Search among 12 crystals of space group P-4m2 for an effective electron mass of 0.25 mₑ, tolerance 0.02 mₑ. Method: PBEsol in VASP, one candidate per run.

The candidates and their band gap, as found in earlier calculations, are as follows.

```
candidate     band gap (eV)
Si3SnO8               3.552
Cd4Te3Se              0.516
Ba2CdSe2F2            1.892
Mg2TeS                1.589
Sr2CdSe2F2            1.887
Cs2Ge2Br3Cl3          0.444
Cd4TeS3               0.481
ScAlN2                2.056
Al2Ga2SbAs3           0.656
MgZn3Se4              1.480
Mg3CdO4               1.701
ZnPbSe2               0.356
```

Earlier results on crystals of space group P-4m2 are used here. In that group, the effective electron mass is mostly larger where the band gap is larger.

Start: Cd4TeS3, with an effective electron mass of 0.08 mₑ. Below target. Next candidate: MgZn3Se4, whose band gap is larger at 1.480 eV. Result: 0.11 mₑ. Too low. We choose ScAlN2, with a larger band gap of 2.056 eV. It gives 0.61 mₑ. The last two results, on a straight line, point to a band gap of about 1.641 eV. Mg2TeS (1.589 eV) is nearest and gives 0.24 mₑ. That matches the target of 0.25 mₑ. This is the crystal sought.